**Search for a target effective electron mass among crystals that contain cadmium**

The aim is to find, among 10 crystals that contain cadmium, a crystal whose effective electron mass equals 0.17 mₑ to within 0.01 mₑ. Candidates are evaluated successively by r2SCAN calculations with GPAW 26.7.0. Previously calculated values of the band gap are available for all candidates and are reported in the table that follows.

| candidate | structure | band gap (eV) |
|---|---|---|
| BaCd2AsP | P4mm | 0.64 |
| Cd4TeSe2S | P-42m | 0.94 |
| In2CdSe4 | I-4 | 1.44 |
| Zn2CdHg2S5 | Imm2 | 1.03 |
| CaCd2P2 | P-3m1 | 1.31 |
| ZnCd3Te3S | Amm2 | 0.44 |
| Cd7HgSe8 | P3m1 | 0.67 |
| K4CdAs2 | R-3m | 0.99 |
| ZnCd2Br4F2 | P4/mmm | 2.05 |
| Al3GaCd2S8 | C2 | 3.11 |

Among crystals that contain cadmium, previous calculations indicate that a larger band gap generally accompanies a larger effective electron mass, and the selection is made accordingly.

The search starts with CaCd2P2, which gives 0.14 mₑ. With the result too low, In2CdSe4 is selected for its larger band gap (1.44 eV). Its calculated value is 0.15 mₑ. The result being too low, the search proceeds to ZnCd2Br4F2, whose band gap of 2.05 eV is larger. It returns 0.29 mₑ. We report a negative outcome for this search. The available results, together with the rule used to guide it, place the band gap of the wanted crystal between 1.44 eV and 2.05 eV. No candidate that remains untested falls in this window. Among the crystals evaluated, In2CdSe4 came closest, with 0.15 mₑ.